The task is to find which of 9 crystals that contain magnesium has a band gap of 1.16 eV, give or take 0.08 eV. Each candidate is calculated in turn with WC, using GPAW 26.7.0. These calculations start from structures that had already been relaxed, using PBEsol rather than the method applied here. The mean atomic mass needs no new calculation, since it is known for every candidate. Here it is.

```
candidate,mean atomic mass (u)
MgMnTe2 (Cm),84
MgGeO3 (R-3),29
MgZn2Te3 (P3m1),90
MgAg6Cl8 (Fm-3m),64
MgCdHgSe3 (P3m1),96
Mg2ZrTiO6 (P4/mmm),28
MgTa2O6 (P4_2/mnm),54
MgGeN2 (Pna2_1),31
Mg5Te4Se (I-4),71
```

Previous results for crystals that contain magnesium point to a pattern. Those with a higher mean atomic mass tend to have a smaller band gap, and this pattern steers the search. For MgCdHgSe3, tried first, the band gap is 0.24 eV. Too low, so we move to a lower mean atomic mass. The choice is MgMnTe2, whose mean atomic mass is 84 u, and its result is 1.15 eV. That result lies within the tolerance, which makes this crystal the one being sought. The search ends after two runs.